Looking through crystals with the zinc-blende structure for a given density

So here's the problem: of 10 crystals with the zinc-blende structure, which one has a density of 5.25 g/cm³, to within 0.10 g/cm³? We'll compute the density one candidate at a time, with PBEsol in VASP. We start with the mean atomic mass, which is known for all of them.

| candidate | mean atomic mass (u) |
|---|---|
| HfB | 94.7 |
| CaSe | 59.5 |
| CuI | 95.2 |
| LaMg | 81.6 |
| BiTe | 168.3 |
| CrN | 33.0 |
| VH | 26.0 |
| BiP | 120.0 |
| RbBr | 82.7 |
| NaH | 12.0 |

So for crystals with the zinc-blende structure, the earlier results suggest a rule: when the mean atomic mass is higher, the density is mostly higher too. We use that to pick candidates.

First we calculate HfB. The result is 9.00 g/cm³.

The value is above the target, so we move to VH, with its lower mean atomic mass of 26.0 u. It gives 5.29 g/cm³.

That is within the tolerance, so this crystal is the one we were looking for, found after two runs.